I looked for a longitudinal speed of sound of 8.0 km/s, within 0.1 km/s, among 15 crystals that contain aluminium. Each candidate was calculated in turn, using MACE-MPA-0 in MACE.

Each candidate's mean atomic mass was already available:

```
candidate     structure  mean atomic mass (u)
Al5As4P           I-4m2                    47
La2AlFeO6         Fm-3m                    46
Al3NiCuPt          Amm2                    66
Al3SbAsP           Pmm2                    51
Sc3AlGaN5            Cm                    30
Al2NiCuRu2         P4mm                    63
GaAlN2             P3m1                    31
Al2NiRh          P4/mmm                    54
Al4P3N             Amm2                    27
ZnAl2Ga2CdO8       Imm2                    36
AlNiCu2            R-3m                    53
AlAs               Pa-3                    51
Al4SbAs2P           R3m                    51
YTiAl2O6         P4/mmm                    29
AlGa2InSb3P          Pm                    85
```

For crystals that contain aluminium, earlier results show a clear trend. A higher mean atomic mass usually means a lower longitudinal speed of sound. So I picked candidates with that in mind. The first candidate was Al2NiRh. Its longitudinal speed of sound came out at 6.5 km/s. That falls short. A crystal with a lower mean atomic mass should help, so I ran ZnAl2Ga2CdO8, whose mean atomic mass is 36 u. It gave 6.8 km/s. The result was below the target. So I went to a lower mean atomic mass and chose Al4P3N (27 u). That gave 7.9 km/s. This one fits, so I stopped here.